**Selection by band gap among crystals that contain germanium**

From a set of 10 crystals that contain germanium, a crystal with a band gap of 2.044 eV, within 0.200 eV, is to be found by successive HSE06@PBE calculations with GPAW 26.7.0. The crystal structures had been relaxed beforehand with PBE.

The candidates are listed below together with their known mean atomic masses.

```
candidate             mean atomic mass (u)
Mg3ZnGe4O12 (C2)                      31.0
ZnGeO3 (C2/c)                         37.2
SiGe2PbS5 (Cm)                        60.1
SiGeO4 (Pc)                           27.5
BaGeO3 (R32)                          51.6
Si6GeSnO16 (Fmmm)                     25.7
Cs2Ge2Br3Cl3 (P-4m2)                  75.7
SiGeSn2O8 (Immm)                      38.8
Be2SiGeAs4 (I-4)                      52.3
Mg4GeSnO8 (P3m1)                      29.8
```

In previous results for crystals that contain germanium, the mean atomic mass and the band gap tend to move in opposite directions, so a higher mean atomic mass is taken to indicate a smaller band gap when candidates are selected.

A value of 4.244 eV is obtained for Mg4GeSnO8, the first candidate. A higher mean atomic mass is sought next because the value is too high, and BaGeO3, with a mean atomic mass of 51.6 u, gives 2.055 eV. With this value, the target of 2.044 eV is reached, and this crystal was taken as the answer after two runs.